## Which of the films that contain sulfur has the wanted electron affinity

The task was to find a crystal with an electron affinity of 4.345 eV, within 0.070 eV, among 9 films that contain sulfur. Calculations used PBEsol in Quantum ESPRESSO 7.5, one crystal after another. Earlier calculations gave the band gap of each candidate. The table lists them.

\begin{tabular}{lrrr}
\hline
candidate & crystal structure & film & band gap (eV) \\
\hline
Zn3SeS2(010) & Imm2 & 11.6 Å & 1.963 \\
KHS(010) & P2\_1/m & 12.2 Å & 3.139 \\
GaCuSeS(010) & Cc & 3.8 Å & 2.058 \\
Pb3SeS2(110) & I4/mmm & 6.0 Å & 1.352 \\
Pb4TeSe2S(100) & I4/mmm & 15.4 Å & 0.300 \\
MgS(001) & – & 10 Å, Mg at the surface & 2.900 \\
Zn2SeS(010) & Pmc2\_1 & 13.4 Å & 1.693 \\
Be2Cd3TeS4(100) & I-4m2 & 7.7 Å & 0.648 \\
PdSeS(010) & P2\_1/c & 5.7 Å & 0.534 \\
\hline
\end{tabular}

For films that contain sulfur, earlier data linked band gap and electron affinity. A larger band gap mostly came with a smaller electron affinity. That guided which candidate we tried. A first calculation on PdSeS(010) gave an electron affinity of 4.682 eV. The result was above the target. We chose Pb3SeS2(110), whose band gap was larger at 1.352 eV. It gave 3.011 eV. A linear estimate placed the target at a band gap of about 0.699 eV. Among the remaining crystals, Be2Cd3TeS4(100) was closest at 0.648 eV. It came out at 3.794 eV. The target window for band gap was set at 0.534 eV to 0.648 eV. It followed from the earlier results and the rule that guided the search. No candidate left untried had a band gap inside it. The nearest value was PdSeS(010)'s, 4.682 eV. The search ended there.